The aim is to find the pressure at which the lattice parameter c of ZnCdF4 (Cmmm) reaches 3.2814 Å, within 0.0030 Å. Calculations with PBEsol in Quantum ESPRESSO 7.5 answer this. The available runs cover the settings 0, 3, 6, 9 and 12 GPa. No other setting can be run.

A first calculation is made at 0 GPa. It yields 3.3006 Å. It is known that pressure usually shortens the lattice parameters. With the current value too high, this fixes the side on which the next setting lies. The run at 3 GPa gave 3.2830 Å. With this result, the target of 3.2814 Å is met within the tolerance. The search is complete.